Screening crystals of space group P3m1 for a chosen elastic constant C12

The target is an elastic constant C12 of 30.05 GPa, within 5.00 GPa. The candidates are 12 crystals of space group P3m1. Each run uses PET-OMat-S in UPET 0.3.1 on one candidate. Previous calculations provide the volume per atom of all candidates. The table below lists them.

| candidate | volume per atom (Å³) |
|---|---|
| Al3Ga3SbN5 | 13.7 |
| NbVN | 12.3 |
| Zr2NbCN2 | 12.0 |
| Si3Ge4Pb | 24.4 |
| Al3CoNiCu | 12.3 |
| Li18Si3Pb5 | 18.2 |
| Ga3InN4 | 12.8 |
| CoNi2Cu | 11.0 |
| W3MoN4 | 11.9 |
| NbCrN2 | 12.0 |
| AgAuSn2 | 24.0 |
| Co5Ni4Pt | 11.5 |

The choice of candidates is guided by earlier results. For crystals of space group P3m1, those with a larger volume per atom mostly have a lower elastic constant C12. Zr2NbCN2 is calculated first. It gives 142.43 GPa. The target is lower than this. A larger volume per atom is needed. AgAuSn2, with 24.0 Å³, yields 61.74 GPa. The value is above the target. The next candidate should have a larger volume per atom. Si3Ge4Pb has 24.4 Å³, and it gives 30.43 GPa. This value is close enough to the target. No further crystal is checked.